Which of these 11 crystals that contain arsenic reaches a minimum direct gap of 2.187 eV, within 0.090 eV? We find out by running HSE06@PBE in GPAW 26.7.0 on one candidate after another. Before these calculations, the crystal structures were relaxed with a different method, PBEsol. Each candidate's mean atomic mass is known in advance, and the table lists it.

```
candidate,structure,mean atomic mass (u)
Ca4SbAsO,I4mm,53
Ga5InAs2P4,Cm,61
Al5InAs6,Pmm2,58
GaBAs2,R3m,58
Mg3AsH3,Pm-3m,22
CaInAs,P3m1,77
Ga5SbAs2P2,Cm,68
NaSrAs,P-62m,62
Al3Ga3AsP5,P3m1,43
Rb3As5O9,P31m,46
Al4SbAs3,P-43m,57
```

For crystals that contain arsenic, earlier results suggest a simple rule: a higher mean atomic mass mostly means a smaller minimum direct gap. We follow it here.

1. First up is Ga5InAs2P4, with a minimum direct gap of 1.591 eV.
2. Since the result is below the target, we pick Al4SbAs3, with a lower mean atomic mass of 57 u. Result: 1.340 eV.
3. For Al4SbAs3, the value went the wrong way despite the rule of thumb. Clearly the mean atomic mass does not decide everything, and the search continues. Since the result is below the target, we pick Rb3As5O9, with a lower mean atomic mass of 46 u. Result: 4.193 eV.
4. Going by a straight line through the last two points, a mean atomic mass of about 54 u should hit the target. The nearest candidate left is Ca4SbAsO (53 u), giving 2.188 eV.

So Ca4SbAsO is our crystal, at 2.188 eV, found after four runs.